To find which of 11 crystals of space group I-4 reaches a band gap of 2.836 eV, to within 0.100 eV, the candidates go through LAK calculations in VASP one at a time.

Earlier calculations give the formation energy of each candidate, as listed below.

```
candidate   formation energy (eV/atom)
BeTeO4                         -1.5831
BeSO4                          -2.0524
BeSeO4                         -1.4835
Ca2WTeO8                       -2.5040
ZnAlGaSe4                      -0.8869
Sr2WTeO8                       -2.5195
BaSrAgSbO6                     -2.0047
LiAgB2S4                       -0.6662
Al2CdSe4                       -0.9576
K2BaGeO4                       -2.1855
BaSrW2O8                       -2.9647
```

A pattern from earlier results for crystals of space group I-4 helps here: those whose formation energy is higher mostly have a band gap that is smaller.

1. The search starts with Ca2WTeO8, whose band gap turns out to be 3.803 eV.
2. The value is above the target, so the next choice is BeSO4, with a higher formation energy of -2.0524 eV/atom, and it gives 7.786 eV.
3. The result for BeSO4 moved away from the target, against the rule of thumb, so formation energy is not all that counts. The search continues. Since the result is too high, the search turns to ZnAlGaSe4, whose formation energy is higher at -0.8869 eV/atom. Its result is 2.770 eV.

That is close enough to the target to end the search, after three runs, with this crystal.